MgSiO3 (R-3): setting the median optical transition energy by biaxial strain in the (11-20) plane

Target: a median optical transition energy of 15.10 eV ± 0.05 eV for MgSiO3 (R-3), by adjusting the biaxial strain in the (11-20) plane. Calculations: HSE06, VASP 6.6.1. Only the settings -3, -1.5, 0, +1.5 and +3 % are available for runs.

Starting at -3 %, the result is 16.10 eV. 0 % is tried next and gives 15.62 eV. It was the only direction left, because the first run used an extreme setting and its value was too high.

A straight line through the last two runs reaches the target at about +3.2 %. The nearest available setting is +3 %, which gives 15.11 eV. This meets the target of 15.10 eV within tolerance, and the search ends after three runs in total.